Among 11 crystals of space group I4_1/a that contain oxygen, we look for one with a mean nearest-neighbour distance of 1.720 Å, within 0.020 Å, calculating the mean nearest-neighbour distance with PW91 in SIESTA for one candidate at a time. The mean atomic mass is already known for every candidate and is listed below.

| candidate | mean atomic mass (u) |
|---|---|
| HfSiO4 | 45 |
| ZrTiO4 | 34 |
| KClO4 | 23 |
| HfSnO4 | 60 |
| VInO4 | 38 |
| SnSiO4 | 35 |
| TaBiO4 | 76 |
| Au2PbO4 | 95 |
| BaAu2O4 | 85 |
| SrAu2O4 | 78 |
| HfTiO4 | 48 |

In earlier results for crystals of space group I4_1/a that contain oxygen, candidates with a higher mean atomic mass mostly also had a larger mean nearest-neighbour distance, so we let the mean atomic mass steer the search.

First in line is VInO4. Its mean nearest-neighbour distance is 1.831 Å.

To bring the result down, we pick a crystal with a lower mean atomic mass, namely KClO4 (23 u), and obtain 1.714 Å.

This is within the tolerance of the target value, so this crystal is the one we were looking for, found after two runs.